It was to be determined which of 14 crystals of space group R32 has a formation energy of -1.83 eV/atom within 0.10 eV/atom. Candidates were calculated one after the other using the unnamed code at the PBE level.

The following table lists the candidates together with their known mean atomic mass.

```json
[
  {"candidate": "Ba3SrSi8", "mean atomic mass (u)": 60.36},
  {"candidate": "LaLuAl2O6", "mean atomic mass (u)": 46.38},
  {"candidate": "Sr3CaSi8", "mean atomic mass (u)": 43.97},
  {"candidate": "VInO3", "mean atomic mass (u)": 42.75},
  {"candidate": "SrGeO3", "mean atomic mass (u)": 41.65},
  {"candidate": "Zr3Te2S", "mean atomic mass (u)": 93.49},
  {"candidate": "Sc4S3O3", "mean atomic mass (u)": 32.40},
  {"candidate": "LuAlO3", "mean atomic mass (u)": 49.99},
  {"candidate": "CsBe2BO3F2", "mean atomic mass (u)": 27.53},
  {"candidate": "Ni3S2", "mean atomic mass (u)": 48.04},
  {"candidate": "Zn5Sn", "mean atomic mass (u)": 74.27},
  {"candidate": "In5Sn", "mean atomic mass (u)": 115.47},
  {"candidate": "ScGa3O6", "mean atomic mass (u)": 35.01},
  {"candidate": "AlBiO3", "mean atomic mass (u)": 56.79}
]
```

Since, for crystals of space group R32, a higher mean atomic mass has mostly been accompanied by a higher formation energy in earlier results, candidates are chosen with this in view.

The calculations began with LaLuAl2O6, whose formation energy came out as -3.21 eV/atom.

The value falls short of the target. Accordingly, Zn5Sn, whose mean atomic mass is higher at 74.27 u, was calculated next and yielded 0.09 eV/atom.

Drawing a straight line through the previous two results pointed to a mean atomic mass of about 58.04 u. Among those left, AlBiO3 (56.79 u) was closest. Its result was -1.84 eV/atom.

This crystal meets the tolerance and is recorded as the result of the search, which required three runs.